Using the unnamed code with PBE, I went through 11 crystals that contain nitrogen one at a time to find one with a density of 11.487 g/cm³, within 0.300 g/cm³.

The mean atomic mass is already known for each candidate:

| candidate | structure | mean atomic mass (u) |
|---|---|---|
| Hf2NbN3 | I4/mmm | 81.98 |
| Hf2Ru5N7 | C2/m | 68.60 |
| Zr3Nb2N5 | R-3m | 52.95 |
| Sc2Ni2I3N3 | P-6m2 | 63.00 |
| ZrHf3N2 | Immm | 109.12 |
| Hf4GeSnN8 | Pm | 72.67 |
| In8PN7 | Cm | 65.47 |
| ZrNbCN | P4/mmm | 52.54 |
| AlIn3P2N2 | Cm | 57.68 |
| Al3BN4 | P-43m | 18.47 |
| Y2AlGa2InN6 | P1 | 45.26 |

Past results on crystals that contain nitrogen point one way. A higher mean atomic mass usually comes with a higher density, and that helps decide what to try.

Hf4GeSnN8 goes first and comes out at 7.730 g/cm³. That's too low, so next is a crystal with a higher mean atomic mass: ZrHf3N2, at 109.12 u. It gives 11.518 g/cm³. This crystal fits the target of 11.487 g/cm³. The search ends here.